### Finding a crystal with a given minimum direct gap among films with (110) faces

It was to be found which of 12 films with (110) faces reaches a minimum direct gap of 4.62 eV, within 0.20 eV. For this, the candidates were calculated one at a time with PBEsol, using the unnamed plane-wave code. The mean nearest-neighbour distance of each candidate is known from earlier calculations and is listed below.

```json
[
  {"candidate": "CsCl(110)", "crystal structure": "CsCl type", "film": "11.5 Å", "mean nearest-neighbour distance (Å)": 3.47},
  {"candidate": "LaBiTe2O(110)", "crystal structure": "P4/nmm", "film": "8.5 Å", "mean nearest-neighbour distance (Å)": 2.63},
  {"candidate": "AlAs(110)", "crystal structure": "zinc blende", "film": "6.0 Å", "mean nearest-neighbour distance (Å)": 2.44},
  {"candidate": "MoSnO4(110)", "crystal structure": "I4_1md", "film": "4.7 Å", "mean nearest-neighbour distance (Å)": 1.85},
  {"candidate": "YPO4(110)", "crystal structure": "I4_1/amd", "film": "7.3 Å", "mean nearest-neighbour distance (Å)": 1.67},
  {"candidate": "Sc2Si2O7(110)", "crystal structure": "C2/m", "film": "5.1 Å", "mean nearest-neighbour distance (Å)": 1.71},
  {"candidate": "YTaO4(110)", "crystal structure": "C2/c", "film": "9.5 Å", "mean nearest-neighbour distance (Å)": 1.96},
  {"candidate": "InAs(110)", "crystal structure": "zinc blende", "film": "15.1 Å", "mean nearest-neighbour distance (Å)": 2.62},
  {"candidate": "SnSiO4(110)", "crystal structure": "C222_1", "film": "5.1 Å", "mean nearest-neighbour distance (Å)": 1.70},
  {"candidate": "MgZnO2(110)", "crystal structure": "P4/mmm", "film": "8.5 Å", "mean nearest-neighbour distance (Å)": 2.11},
  {"candidate": "AlP(110)", "crystal structure": "zinc blende", "film": "3.9 Å", "mean nearest-neighbour distance (Å)": 2.29},
  {"candidate": "Cs2Pt3Se2S2(110)", "crystal structure": "Fmm2", "film": "5.6 Å", "mean nearest-neighbour distance (Å)": 2.53}
]
```

Among films with (110) faces, earlier results indicate that the minimum direct gap is mostly smaller where the mean nearest-neighbour distance is larger. This served as a guide in the search. The first calculation was done for YTaO4(110) and gave a minimum direct gap of 3.87 eV. To bring the result up, SnSiO4(110) was taken next, as its mean nearest-neighbour distance of 1.70 Å is smaller. It gave 2.96 eV. The rule of thumb did not hold for SnSiO4(110): its result lies further from the target. So more than the mean nearest-neighbour distance counts, and further candidates were calculated. To bring the result up, YPO4(110) was taken next, as its mean nearest-neighbour distance of 1.67 Å is smaller. It gave 4.74 eV. The target of 4.62 eV is met within the tolerance, so this crystal is the one that was sought.